The aim was to find the share of Co replaced by Mn for which the net spin moment per atom of ZnCo3F8 (P2/m) equals 0.769 μB within 0.030 μB. All runs used PBE in GPAW 26.7.0. Calculations are available only at the following settings: 0, 33.3, 66.7 and 100 %.

The first run, at 66.7 %, gives 1.083 μB. This is too high, and since the direction of change is not yet known, a second run was made at 0 %. It gives 0.750 μB.

This lies within the tolerance of the target value, and the search therefore stops here. The exact target of 0.769 μB corresponds, by interpolation between the runs, to about 3.8 %.